# Finding the biaxial strain in the (0001) plane that gives GaS (R-3m) a chosen band gap

We want to know at which biaxial strain in the (0001) plane the band gap of GaS (R-3m) comes to 2.099 eV, allowing a deviation of 0.030 eV. Calculations with r2SCANh in the unnamed plane-wave code give the answer. For the structure relaxation, PBE+D3(BJ) was used, which is not the method behind the values shown here. You may choose only among -2.4, -1.2, 0, +1.2 and +2.4 %, since no other settings can be run.

We start at 0 %. This gives 2.388 eV. We are above the target, but one run cannot tell us the direction. A second run at +1.2 % gives 2.102 eV. At +1.2 %, with 2.102 eV, the 2.099 eV target is met after two runs.